Using MACE 0.3.16 with MACE-MPA-0, candidates among 9 crystals that contain calcium are calculated one by one until one has a mean nearest-neighbour distance of 2.18 Å, within 0.04 Å.

For each candidate the table gives the mean atomic mass, which is known beforehand.

| candidate | structure | mean atomic mass (u) |
|---|---|---|
| CaF2 | fluorite | 26.0 |
| CaLiPb2 | F-43m | 115.4 |
| CaSe | P6_3/mmc | 59.5 |
| CaCdSn6S8 | P-42m | 70.1 |
| Ca2ZnCdO4 | Cm | 40.2 |
| CaCN2 | R-3m | 20.0 |
| BaCa2PbO | P4/mmm | 88.1 |
| CaHfAl2O6 | Imm2 | 36.9 |
| CaZn5O6 | Cm | 38.6 |

Guide for the choice: in earlier results for crystals that contain calcium, mean atomic mass and mean nearest-neighbour distance mostly rise together.

Run 1 is CaCN2. Result: 1.55 Å. To bring the value up, CaSe is chosen (mean atomic mass 59.5 u, higher). Result: 2.90 Å. By a straight-line estimate the target lies at a mean atomic mass of about 38.4 u. Next is CaZn5O6 (38.6 u), the closest left: 2.02 Å. On a linear estimate, the required mean atomic mass is about 42.4 u. The nearest remaining crystal, Ca2ZnCdO4 with 40.2 u, gives 2.13 Å. Closest so far: Ca2ZnCdO4, at 2.13 Å. The search rule and the results point to a mean atomic mass from 40.2 u to 59.5 u for the wanted crystal, and no untried candidate has one in that range. Search closed after four runs with no crystal found.